Using PBE+U in GPAW, we calculate the density of 9 crystals of three elements one at a time until one comes to 3.48 g/cm³, within 0.20 g/cm³.

The table below lists the known mean atomic mass of each candidate.

| candidate | structure | mean atomic mass (u) |
|---|---|---|
| ZrVF6 | Fm-3m | 32.0 |
| NaWO3 | cubic perovskite | 51.0 |
| CrMoO6 | P4mm | 30.5 |
| Ti2GeO | Cmmm | 46.1 |
| ZnCdF4 | Cmmm | 42.3 |
| TaSbO5 | Pm | 54.7 |
| CoAgO2 | R-3m | 49.7 |
| AlAgO2 | R-3m | 41.7 |
| CuWO3 | cubic perovskite | 59.1 |

To choose the next candidate, we rely on a trend seen in earlier results for crystals of three elements: a higher mean atomic mass mostly comes with a higher density. Our first choice is Ti2GeO. Its density is 5.21 g/cm³. To bring the result down, we choose AlAgO2, whose mean atomic mass is lower at 41.7 u. The calculation gives 6.05 g/cm³. For AlAgO2 the result moved the wrong way, against the rule of thumb, which shows that the mean atomic mass does not settle everything. The search continues. To bring the result down, we choose CrMoO6, whose mean atomic mass is lower at 30.5 u. The calculation gives 3.39 g/cm³. So this is the crystal in question, and no further candidates need to be checked.